**Maximum zone-centre phonon frequency without LO shift of HfO2 (P4_2/nmc) versus biaxial strain in the (001) plane: search for a target value**

The aim is to find the biaxial strain in the (001) plane at which the maximum zone-centre phonon frequency without LO shift of HfO2 (P4_2/nmc) reaches 649.8 cm⁻¹, within 1.0 cm⁻¹. Calculations with PBEsol in Quantum ESPRESSO are used. Runs can be made at 0, +1, +2 and +3 % and at no other settings.

The first run, at +2 %, gives 647.2 cm⁻¹. Since the value is too low and one point gives no direction, 0 % is tried next, giving 664.9 cm⁻¹. The target lies between the results at 0 % and +2 %, so +1 % is tried next. It gives 653.6 cm⁻¹. With the target of 649.8 cm⁻¹ falling between the results for the neighbouring settings +1 % and +2 %, and neither within tolerance, the search ends without a match. The best available setting is +2 %, giving 647.2 cm⁻¹. The target would be reached at about +1.6 % on a straight line between the two.

The runs, listed in the order in which they were made:

```json
[
  {"strain (%)": 2, "max. phonon at Γ, no LO shift (cm⁻¹)": 647.2},
  {"strain (%)": 0, "max. phonon at Γ, no LO shift (cm⁻¹)": 664.9},
  {"strain (%)": 1, "max. phonon at Γ, no LO shift (cm⁻¹)": 653.6}
]
```